We want the strain along [1-100] under uniaxial stress at which GeSb2Te4 (R-3m) has a volume per atom of 28.70 Å³, give or take 0.01 Å³. I used LDA in CP2K 2026.2 to find it. The settings available to me are -2.25, -1.5, -0.75 and 0 %, and nothing in between.

Starting at 0 %, I got 28.76 Å³. The current value is too high. The relevant fact here is that stretching a crystal usually gives it more volume. Following it, the next setting is -0.75 %. That run gives 28.70 Å³. That result meets the target within the tolerance. No further runs are needed.